**Which of the crystals of space group P-4m2 comes closest to the wanted minimum direct gap**

Which of 12 crystals of space group P-4m2 has a minimum direct gap of 3.3 eV, within 0.1 eV? To find out, we calculate the minimum direct gap for one candidate after another with r2SCAN in VASP 6.6.1. The crystal structures used here had been relaxed beforehand with PBE. We already have the mean atomic mass for all candidates, and it is listed here.

| candidate | mean atomic mass (u) |
|---|---|
| ZrSnO4 | 45.66 |
| GeSn3O8 | 46.40 |
| AlBN2 | 16.45 |
| HgZnTe2 | 130.29 |
| Zr2HfTiS8 | 55.44 |
| Cs2Sn2Br3Cl3 | 84.93 |
| ScAlN2 | 24.99 |
| Zr2HfTiO8 | 44.73 |
| Zr2HfTiSe8 | 86.71 |
| SnC3 | 38.69 |
| HgCdTe2 | 142.05 |
| Zr2TiSiO8 | 32.20 |

The choice is guided by a pattern seen in earlier results for crystals of space group P-4m2: a higher mean atomic mass mostly comes with a smaller minimum direct gap.

The first candidate is HgCdTe2, and its minimum direct gap comes out as 0.2 eV. Below target. A candidate with a lower mean atomic mass is taken: SnC3, mean atomic mass = 38.69 u, giving 0.7 eV. Because the result is too low, we choose AlBN2 next, whose mean atomic mass of 16.45 u is lower. Its value is 3.6 eV. A linear estimate based on the last two results points to a mean atomic mass of about 18.75 u. Among the candidates still open, ScAlN2 (24.99 u) is nearest, giving 3.4 eV. This is the crystal we were looking for, so the search ends here, after four runs.